Let's find a crystal among 11 films with (100) faces whose minimum direct gap is 2.1 eV, within 0.1 eV. We run VASP with LDA on one candidate at a time.

Each candidate's mean nearest-neighbour distance is already known from earlier calculations, and the table collects them:

| candidate | crystal structure | film | mean nearest-neighbour distance (Å) |
|---|---|---|---|
| SnO2(100) | I4_1/amd | 6.0 Å | 1.997 |
| Ag2HgSiTe4(100) | I-42m | 12.4 Å | 2.582 |
| TiSnO4(100) | I-4m2 | 7.6 Å | 1.903 |
| Hf3Sn2O10(100) | – | 9 Å, Sn at the surface | 2.062 |
| MgGeN2(100) | Pna2_1 | 8.2 Å | 1.837 |
| ScInN2(100) | C2/m | 13.6 Å | 2.216 |
| Zr2TeSO2(100) | P2_1 | 17.4 Å | 2.253 |
| ScIn3Te2S2(100) | – | 8 Å, S at the surface | 2.741 |
| Li2HfO3(100) | C2/m | 18.7 Å | 1.966 |
| Sc2GeTe2Se2(100) | Imm2 | 5.6 Å | 2.591 |
| Li3ICl2(100) | I4/mmm | 7.8 Å | 2.454 |

We can use a trend from earlier results: among films with (100) faces, when the mean nearest-neighbour distance goes up, the minimum direct gap mostly goes down. So when the minimum direct gap should be smaller, we pick a candidate whose mean nearest-neighbour distance is larger. Our first choice is TiSnO4(100), and we get 3.2 eV. The result exceeds the target, so a larger mean nearest-neighbour distance is needed. ScInN2(100) has 2.216 Å and gives 2.1 eV. That settles it: this is the crystal we were looking for, found after two runs.